**Finding a crystal with a given mean nearest-neighbour distance among crystals that contain tin**

This study searches among 9 crystals that contain tin for one with a mean nearest-neighbour distance of 2.7802 Å, to within 0.0300 Å, calculating candidates one by one with PET-OMat-S in UPET. The following table lists the candidates together with their known mean atomic mass.

<table>
<tr><th>candidate</th><th>structure</th><th>mean atomic mass (u)</th></tr>
<tr><td>InCuSn2</td><td>P-3m1</td><td>104</td></tr>
<tr><td>NiCuAgSn</td><td>Pmn2_1</td><td>87</td></tr>
<tr><td>SiGeSn2</td><td>Pm</td><td>85</td></tr>
<tr><td>GeSnN2</td><td>Ima2</td><td>55</td></tr>
<tr><td>CaCoNiSn2</td><td>I-4m2</td><td>79</td></tr>
<tr><td>CoAg2Sn2</td><td>P-6m2</td><td>102</td></tr>
<tr><td>NiAuSn8</td><td>C222</td><td>121</td></tr>
<tr><td>BaHfSn2O7</td><td>Imma</td><td>60</td></tr>
<tr><td>LaNi2SnPb</td><td>I4mm</td><td>116</td></tr>
</table>

Earlier results for crystals that contain tin show that those with a higher mean atomic mass mostly have a larger mean nearest-neighbour distance. This trend guides the choice of the next candidate.

For CoAg2Sn2, the first candidate, the result is 2.6845 Å.

As the result falls short of the target, we turn to a crystal with a higher mean atomic mass, namely InCuSn2 (104 u), which yields 2.7813 Å.

InCuSn2 meets the target of 2.7802 Å with 2.7813 Å, after two runs.